At which biaxial strain in the (100) plane does the volume per atom of MnCdSe2 (Cm) reach 27.32 Å³, within 0.04 Å³? Calculations with r2SCAN in VASP are used to answer this question. Calculations are available only at the following settings: 0, +1, +2 and +3 %.

The search begins at 0 %, where the result is 27.01 Å³. It is well established that stretching a crystal usually gives it more volume. As the current result was too low, the setting +2 % was the sensible next choice, and it returned 27.58 Å³. The two latest results, joined by a straight line, suggest about +1.1 %. At +1 %, the closest available value, the calculation gives 27.30 Å³. The result falls within the tolerance, which concludes the search.